## Selecting a crystal by minimum direct gap from a set of crystals that contain cadmium

The task is to pick from 8 crystals that contain cadmium the one whose minimum direct gap comes within 0.02 eV of 0.91 eV. Calculations with PBE+D3 in Quantum ESPRESSO 7.5 are run for one candidate at a time.

We start from what earlier calculations have already established, namely the volume per atom of each candidate, given in the table that follows.

```
candidate	structure	volume per atom (Å³)
ZnCd2Se3	P3m1	26.544
CdSnO2	P4mm	17.438
CdS	wurtzite	25.058
MgZnCdTe3	P3m1	32.128
MgZnCdS3	P3m1	22.351
Cd4HgTe5	Imm2	35.027
ZnCd2S3	P3m1	23.223
ZnCd2Te3	P3m1	32.740
```

For crystals that contain cadmium, earlier results indicate that volume per atom and minimum direct gap mostly run against each other. A larger volume per atom tends to mean a smaller value of minimum direct gap, and we let this steer the search. The search opens with MgZnCdTe3, whose minimum direct gap is 1.06 eV. The value lies above the target, so the next candidate should have a larger volume per atom. We take Cd4HgTe5, with 35.027 Å³, and obtain 0.34 eV. A straight line through the last two results puts the target at a volume per atom of about 32.732 Å³. Of the candidates left, ZnCd2Te3 comes nearest with 32.740 Å³, and it gives 0.68 eV. Having completed three runs, we can state the outcome of the exercise. The rule of the search, read against the results obtained, requires a volume per atom between 32.128 Å³ and 32.740 Å³ if the crystal is to reach 0.91 eV. Since none of the remaining candidates has a volume per atom in that range, the search stops here without a match, the nearest result being 1.06 eV for MgZnCdTe3.